Selecting a crystal from crystals of space group P-3c1 by its maximum zone-centre phonon frequency without LO shift

Among 8 crystals of space group P-3c1, we seek one whose maximum zone-centre phonon frequency without LO shift equals 245 cm⁻¹ within 30 cm⁻¹, evaluating the candidates one after another with MACE-MPA-0 in MACE.

The bulk modulus of each candidate is known from earlier calculations and is listed in the following table.

| candidate | bulk modulus (GPa) |
|---|---|
| CaIn2Si2O8 | 83 |
| CaSc2Si2O8 | 78 |
| Mg4Ta2S9 | 66 |
| MgSc2Si2O8 | 96 |
| CaGa2Si2O8 | 90 |
| Sc2CdSi2O8 | 84 |
| Mg4Ta2Se9 | 50 |
| BaSc2Si2O8 | 66 |

Among crystals of space group P-3c1, a higher bulk modulus has mostly gone with a higher maximum zone-centre phonon frequency without LO shift in earlier results, which helped direct the search. The search starts with Mg4Ta2S9, for which the maximum zone-centre phonon frequency without LO shift is 402 cm⁻¹. To bring the result down, we choose a crystal with a lower bulk modulus, Mg4Ta2Se9 at 50 GPa, which gives 236 cm⁻¹. The search thus ends with this crystal as the one that was sought.